Our aim is a crystal with a mean nearest-neighbour distance of 2.8952 Å, within 0.0300 Å, among 17 crystals that contain selenium. We calculate candidates one after the other with rVV10 in VASP 6.6.1.

The table below lists the mean atomic mass of each candidate, which is already known.

| candidate | structure | mean atomic mass (u) |
|---|---|---|
| Bi5AsTe3Se3 | P3m1 | 144.96 |
| Ca2Al2Se5 | P-3m1 | 58.78 |
| AlSe | P6_3mc | 52.98 |
| H4SeCN2 | P2_12_12 | 15.38 |
| PtSn3Se8 | P-3m1 | 98.58 |
| Bi5SbTe3Se3 | P3m1 | 148.86 |
| NbFeSe2S2 | P-6m2 | 61.80 |
| NbWSe3S | Pmm2 | 90.95 |
| CdSnSeS | P4/mmm | 85.54 |
| GeBi2Sb2Se7 | P3m1 | 107.24 |
| TaWSe3S | P3m1 | 105.63 |
| Sn2SeS | Pmc2_1 | 87.11 |
| SnSe | Pnma | 98.84 |
| PtSeO | P3m1 | 96.68 |
| Ti3Te5Se | R3 | 95.62 |
| NbSnTeSe3 | P3m1 | 96.02 |
| TiSnSe2S2 | P3m1 | 64.77 |

Earlier results for crystals that contain selenium show that those with a higher mean atomic mass mostly have a larger mean nearest-neighbour distance, and this guides the choice.

1. The search begins with Sn2SeS. Its mean nearest-neighbour distance is 2.7239 Å.
2. Too low. We therefore turn to SnSe, whose mean atomic mass is higher at 98.84 u, and obtain 2.8226 Å.
3. The linear estimate through the last two points is a mean atomic mass of 107.47 u. The nearest candidate still open is GeBi2Sb2Se7, with 107.24 u. The result is 2.9007 Å.

This crystal meets the criterion, and the search closes.